## Picking one of the films that contain tin by its density of states near the Fermi level

Here we search 8 films that contain tin for a density of states near the Fermi level of 0.172 states/eV per atom. The tolerance is 0.020 states/eV per atom. We calculate one candidate after the other with revPBE in SIESTA 5.4.2. Earlier calculations give the mean nearest-neighbour distance of each candidate. Here they are.

| candidate | crystal structure | film | mean nearest-neighbour distance (Å) |
|---|---|---|---|
| Y2AlSi2Sn(010) | C2/m | 4.2 Å | 2.69 |
| Pt3SnSb2(10-10) | – | 11 Å, Sn at the surface | 2.77 |
| PdSn4(110) | Ccce | 8.6 Å | 2.78 |
| SnSb(0001) | – | 7 Å, Sn at the surface | 2.94 |
| Cu2AgSn(010) | P2_1/m | 4.5 Å | 2.71 |
| Ti3Sn3S2O10(010) | – | 10 Å, S at the surface | 2.06 |
| Ti3Sn3Se2O10(010) | – | 10 Å, Se at the surface | 2.07 |
| AuSn4(001) | Ccce | 10.0 Å | 2.88 |

Earlier results for films that contain tin link the two properties: a larger mean nearest-neighbour distance mostly comes with a higher density of states near the Fermi level. This holds for films that contain tin, and we use it to guide the choice.

1. We start with PdSn4(110). The result is 0.453 states/eV per atom.
2. That is too high. So next we pick a crystal with a smaller mean nearest-neighbour distance: Ti3Sn3Se2O10(010), at 2.07 Å. It gives 0.181 states/eV per atom.

That is close enough to 0.172 states/eV per atom. This crystal is the one we wanted.